Finding the biaxial strain in the (001) plane that gives W4Se7S (Pm) the wanted in-plane stress

The question was at which biaxial strain in the (001) plane the in-plane stress of W4Se7S (Pm) reached 1.3 GPa, within 0.2 GPa. I answered it with calculations using PBE+D3(BJ) in VASP. The calculations could only be run at -1, -0.5, +0.5 and +1 %.

My first run was at −1 %. It gave −2.5 GPa. With the result too low, I used the fact that more stretching needs more tensile stress to pick the side of the next step. +0.5 % gave 1.2 GPa. The result was within the tolerance, which ended the search after two runs.